## A search by volume per atom among crystals that contain copper

Search among 16 crystals that contain copper for a volume per atom of 11.964 Å³, within 0.400 Å³. Each volume per atom is calculated separately, with rSCAN in GPAW. The mean atomic mass is known for all of them. It is listed below.

| candidate | structure | mean atomic mass (u) |
|---|---|---|
| GaCuS2 | I-42d | 49.3 |
| NbCu3Te4 | P-43m | 99.2 |
| TaCu3Se4 | P-43m | 85.9 |
| TiCu2 | P6/mmm | 58.3 |
| Cd2Cu2AsP | P-6m2 | 76.3 |
| CuSe | rock salt | 71.3 |
| Cu6SeS5 | Cm | 51.7 |
| GaCuSe2 | I-42d | 72.8 |
| Cu6SeO5 | Cm | 45.0 |
| Cu2Ge | antifluorite | 66.6 |
| ScGaCu2O4 | P-3m1 | 38.2 |
| CaCu2S2 | I4/mmm | 46.3 |
| ScInCu2 | Heusler | 71.7 |
| CuPd | CsCl type | 85.0 |
| Li2CuHgSb2 | P3m1 | 86.9 |
| ScCuSn | half-Heusler | 75.7 |

The choice rests on earlier results for crystals that contain copper. In these, the mean atomic mass and the volume per atom mostly rise together.

For GaCuSe2, the first candidate, the calculation gives 21.898 Å³.

Since the result is too high, the next candidate has a lower mean atomic mass. This is ScGaCu2O4, with 38.2 u. Its result: 11.829 Å³.

The tolerance is met, so this is the crystal we wanted.